### Adjustment of the minimum direct gap of Cu3TeS3Cl (R3m) through the shear strain between [1-100] and [11-20]

Runs at different values of the shear strain between [1-100] and [11-20] were performed with HSE06 in VASP 6.6.1 in order to bring the minimum direct gap of Cu3TeS3Cl (R3m) to 1.789 eV, within 0.010 eV. The structures used here were obtained from a previous relaxation with PBEsol. Only the settings 0, +1.5, +3 and +4.5 % could be sampled in the runs.

The initial run is performed at +1.5 % and gives 1.810 eV. A second run is required because the first value lies above the target and a single point does not indicate the direction. At +4.5 %, 1.712 eV is obtained.

The target is bracketed by the runs at +1.5 % and +4.5 %. A calculation at +3 %, between the two, gives 1.760 eV. No setting was found within the tolerance. The target, 1.789 eV, falls between the values for the neighbouring settings +1.5 % and +3 %, of which +1.5 % comes closest with 1.810 eV. A straight line between them gives the target at approximately +2.1 %.